Finding the pressure at which ZnS (zinc blende) reaches a set minimum direct gap

At which pressure does the minimum direct gap of ZnS (zinc blende) reach 3.176 eV, within 0.020 eV? I answer this with G0W0@PBEsol calculations in VASP. The geometries come from a prior relaxation carried out with PBE. Runs are possible at 0, 1.5, 3 and 6 GPa, and at no settings outside this list.

At 0 GPa, the first calculation yields 3.068 eV.

Because the first run, at the end of the range, gave a value that was too low, I could only move in one direction. I chose 1.5 GPa and obtained 3.171 eV. The search is complete after two runs, as the result falls within the tolerance.